To find the crystal among 12 crystals that contain platinum whose Fermi velocity is 8.307 ×10⁵ m/s, within 0.300 ×10⁵ m/s, the candidates were calculated one by one with CP2K at the PBE level.

From earlier calculations, the volume per atom is available for every candidate, as shown in the following table.

\begin{tabular}{lr}
\hline
candidate & volume per atom (Å³) \\
\hline
VPt2 (Immm) & 14.753 \\
Co2PdPt (C2/m) & 13.586 \\
LiGaAgPt (F-43m) & 15.549 \\
AlPt3 (Cu3Au type) & 15.018 \\
ZrPt (CsCl type) & 19.009 \\
InCuPtSn (F-43m) & 19.443 \\
PtRu3 (R-3m) & 14.283 \\
Hg2Pt (antifluorite) & 23.235 \\
PdPtTe2 (Pmmm) & 28.212 \\
Co2PtGe (Heusler) & 13.153 \\
PtW (Pmma) & 15.460 \\
YZnPt (I4mm) & 19.575 \\
\hline
\end{tabular}

Previous results for crystals that contain platinum reveal a tendency for a larger volume per atom to accompany a higher Fermi velocity, and the candidates were chosen with this in mind.

I started with Co2PtGe, and its Fermi velocity comes out as 2.661 ×10⁵ m/s.

Since the result is too low, I chose a crystal with a larger volume per atom next, namely Hg2Pt (23.235 Å³), and it gives 10.298 ×10⁵ m/s.

According to a straight line through the last two results, a volume per atom of about 20.607 Å³ should meet the target. The closest of the remaining crystals is YZnPt, with 19.575 Å³, which gives 5.257 ×10⁵ m/s.

Over three runs, no crystal with the desired properties turned up. According to the guiding rule and the values computed along the way, the volume per atom of the wanted crystal ought to lie between 19.575 Å³ and 23.235 Å³, but none of the remaining candidates does. The nearest value we reached was Hg2Pt's, at 10.298 ×10⁵ m/s.